Target: a volume per atom of 18.2 Å³, within 0.6 Å³, among 17 crystals that contain zirconium. Candidates are calculated one at a time with PBE+D3(BJ) in VASP.

The mean atomic mass of each candidate is already known:

| candidate | mean atomic mass (u) |
|---|---|
| Zr12C (P1) | 85 |
| ZrGeTe (P4/nmm) | 97 |
| ZrC (rock salt) | 52 |
| ZrBiSe3 (P3m1) | 107 |
| ZrO2 (P4_2/nmc) | 41 |
| BaZrS3 (Pnma) | 65 |
| ZrSiTe (P4/nmm) | 82 |
| Zr4HSe8 (P-3m1) | 77 |
| ZrO (P4/nmm) | 54 |
| ZrN (rock salt) | 53 |
| ZrP (P6_3/mmc) | 61 |
| ZrO2 (fluorite) | 41 |
| ZrB (P4/mmm) | 51 |
| ZrS2 (CdI2 type) | 52 |
| YZr2 (R-3m) | 90 |
| ZrSe3 (P2_1/m) | 82 |
| ZrHSe2 (P-3m1) | 63 |

Earlier results for crystals that contain zirconium show that those with a higher mean atomic mass mostly have a larger volume per atom. This guides the choice of candidates.

The first candidate is ZrO2 (P4_2/nmc), with a volume per atom of 11.3 Å³. That is too low. Next comes a crystal with a higher mean atomic mass: BaZrS3, at 65 u. It gives 24.6 Å³. A straight line through the last two results puts the target at a mean atomic mass of about 53 u. Nearest among those left: ZrN (53 u), giving 11.8 Å³. Linear estimate: target at mean atomic mass ≈ 59 u. The closest remaining candidate, ZrP at 61 u, gives 18.1 Å³. This crystal is the one sought. Search complete.